Using Quantum ESPRESSO at the PBEsol level, we calculate the formation energy of 11 crystals of three elements one at a time until a value of -2.69 eV/atom, within 0.09 eV/atom, is found.

Each candidate is listed below together with its mean atomic mass, which is known beforehand.

```
candidate,mean atomic mass (u)
Cd2SeS (P3m1),83.96
ZrNbN2 (C2/m),53.04
NaWO3 (cubic perovskite),50.97
In5Sb2As3 (R3m),104.24
TiMo2Si6 (C222),45.36
Au2Ge2Te5 (P-3m1),130.80
Sr2AuAs (Heusler),111.78
Si3Ge4Pb (Pmm2),72.75
KGaF4 (I-4m2),30.80
TaNiIr (Pnma),143.95
Si2Sn2Pb (R3m),100.16
```

Among crystals of three elements, previous calculations show that a higher mean atomic mass generally accompanies a higher formation energy. The selection is informed by this correlation.

The first candidate, Sr2AuAs, gives a formation energy of -0.95 eV/atom. The result is above the target, so TiMo2Si6, with a lower mean atomic mass of 45.36 u, is calculated next and gives -0.61 eV/atom. For TiMo2Si6, the value departed from the target rather than approaching it, which shows that the mean atomic mass is not the sole factor. Further candidates are considered. Since the result lies above the target, the next candidate should have a lower mean atomic mass. The choice is KGaF4 (30.80 u), giving -2.65 eV/atom. This crystal thus satisfies the target, and the search ends after three runs in total.